Among 8 crystals of space group I4mm, we seek a maximum atomic spin moment of 2.090 μB, within 0.040 μB. Each trial is one LAK calculation in VASP. Before these calculations, the crystal structures were relaxed with PBE. From earlier calculations, the candidates have the following values of density of states near the Fermi level.

| candidate | DOS within 0.2 eV of the Fermi level (states/eV per atom) |
|---|---|
| CoCuRu | 0.86 |
| CoPdPt | 0.58 |
| CoCuPt | 0.46 |
| CoNiPd | 0.87 |
| AlCoRu | 0.60 |
| HfNbCrN3 | 0.33 |
| CoNiCu | 0.67 |
| FeCoPd | 0.57 |

For crystals of space group I4mm, earlier results show that those with a higher density of states near the Fermi level mostly have a smaller maximum atomic spin moment, so the choice follows density of states near the Fermi level.

Calculating CoCuRu first yields a maximum atomic spin moment of 1.947 μB. Since the value is too low, CoNiCu follows, its density of states near the Fermi level being lower at 0.67 states/eV per atom. It yields 2.065 μB. Its value matches 2.090 μB within the tolerance, so this is the crystal looked for.